The question here is which of 10 germanium-doped crystals has a substitution energy of 1.51 eV, within 0.10 eV. The substitution energy is calculated with r2SCAN in the unnamed code, one candidate at a time. We already have the change in volume per atom of each candidate from earlier calculations. I have listed them here:

```
candidate  crystal structure                      defect  change in volume (%)
In4SbAs2P               P3m1  Ge-doped, cell of 32 atoms                   0.2
Na4HgP2                 R-3m  Ge-doped, cell of 28 atoms                   1.5
La5Sb3              P6_3/mcm  Ge-doped, cell of 32 atoms                  -0.6
TiAl                  P4/mmm  Ge-doped, cell of 32 atoms                  -0.4
ZnS              zinc blende  Ge-doped, cell of 32 atoms                   2.3
InGaZnO4                 R3m  Ge-doped, cell of 28 atoms                   1.2
AlIn2As3                P3m1  Ge-doped, cell of 48 atoms                   0.0
InPt7                  Fm-3m  Ge-doped, cell of 32 atoms                  -0.7
Ti5Al2C3                R-3m  Ge-doped, cell of 40 atoms                  -0.5
LuAsO4              I4_1/amd  Ge-doped, cell of 48 atoms                   0.4
```

In earlier results for germanium-doped crystals, the ones with a larger change in volume per atom were mostly also the ones with a higher substitution energy, and that guided the order of the search.

First came Ge-doped InPt7. Its substitution energy came out at 0.71 eV. Too low, so the search moved to a larger change in volume per atom. The next candidate, Ge-doped AlIn2As3 with 0.0 %, gave 1.38 eV. A linear estimate from the last two results points to a change in volume per atom of about 0.1 %. I took Ge-doped In4SbAs2P, the nearest of those left with 0.2 %, and got 1.01 eV. Here the rule of thumb failed: Ge-doped In4SbAs2P moved the result away from the target. Other things besides the change in volume per atom play a part, and the search went on. Since the result is below the target, I moved to a larger change in volume per atom and took Ge-doped InGaZnO4 (1.2 %), which gave 2.13 eV. From the two latest results, a straight line suggests a change in volume per atom of roughly 0.6 %. Among the remaining candidates, Ge-doped LuAsO4 is closest with 0.4 %. Its result was 1.54 eV. That matches the target of 1.51 eV within the tolerance, so this is the crystal I was looking for. It took five runs to find it.